**Pressure required for a given lattice parameter b in AuBiH4 (Cmmm)**

Task: find the pressure at which AuBiH4 (Cmmm) has a lattice parameter b of 7.18 Å (tolerance 0.03 Å). Calculations are run with rev-vdW-DF2 in VASP 6.6.1. Only the settings 0, 1, 2, 3 and 4 GPa are available for calculation.

A first run at 0 GPa gives 7.43 Å. Result so far: too high. It is known that pressure usually shortens the lattice parameters. Accordingly, 1 GPa was run next and gave 7.35 Å. The linear estimate is about 3.1 GPa. Nearest setting: 3 GPa. Result: 7.20 Å. The value is within the tolerance, and the search was stopped here, after three runs.